We want to find the pressure at which the mean nearest-neighbour distance of YSe (rock salt) reaches 2.8700 Å, within 0.0020 Å. To answer this, we run r2SCAN calculations in VASP. We are restricted here to a fixed set of settings, namely 0, 1, 2, 3 and 4 GPa.

At 4 GPa, the first calculation yields 2.8387 Å. The result is too low. Physics helps with the next choice here: pressure usually brings the atoms closer together. Following this, we move to 2 GPa, which gives 2.8583 Å. If we draw a straight line through the last two results, it meets the target near 0.8 GPa. We therefore run at 1 GPa, the closest available setting, and obtain 2.8686 Å. This is within the tolerance, so the search ends here.